This memo describes a search for the strain along [0001] under uniaxial stress at which LiCoO2 (R-3m) has a minimum optical phonon frequency of 235.3 cm⁻¹, within 0.8 cm⁻¹. Each run is a calculation with PET-OMAD-S in UPET. Calculations can be run only at the following settings: 0, +0.5, +1 and +1.5 %.

A first run at +0.5 % gives 241.0 cm⁻¹. The value is too high, and a single run does not indicate the direction. A second run at +1.5 % therefore follows, and it gives 229.5 cm⁻¹. A linear estimate from the last two runs puts the target at about +1.00 %. We run the nearest available setting, +1 %, and get 235.3 cm⁻¹. This meets the tolerance, and no further runs are needed.